Which of 11 crystals that contain cadmium has a minimum direct gap of 0.7 eV, within 0.1 eV? We calculate the minimum direct gap for one candidate at a time, with PBE+D3 in VASP 6.6.1. PBE provides the relaxed structures. The calculations here start from them. The mean atomic mass needs no new calculation. The table shows it for each candidate.

| candidate | mean atomic mass (u) |
|---|---|
| CdSeO4 (Cmcm) | 43 |
| Mg2CdO3 (P-3m1) | 35 |
| Mg2ZnCdO4 (Amm2) | 36 |
| CdSbS2Cl (Pnma) | 67 |
| MgCdSe2 (P3m1) | 74 |
| Cd2SnO4 (Pbam) | 58 |
| Zn2CdO3 (Cmc2_1) | 49 |
| Cd6HgTe7 (R3m) | 126 |
| Cd3HgTe4 (Pm) | 131 |
| MgCdTe2 (R3m) | 98 |
| Zn2CdS3 (I-4m2) | 57 |

Among crystals that contain cadmium, a higher mean atomic mass mostly goes with a smaller minimum direct gap, as earlier results show. This guides our next pick.

First we calculate MgCdSe2. We get 1.3 eV.

The result lies above the target. The next candidate needs a higher mean atomic mass. We take MgCdTe2 (98 u) and get 1.2 eV.

Above the target. Next comes Cd6HgTe7, with a higher mean atomic mass of 126 u. It gives 0.2 eV.

Compare the remaining candidates with the range from 98 u to 126 u. The results so far and the search rule put the wanted mean atomic mass inside this range. No untried candidate lies inside it. The search therefore ends without a result. Of the crystals computed, Cd6HgTe7 gives the closest value, 0.2 eV.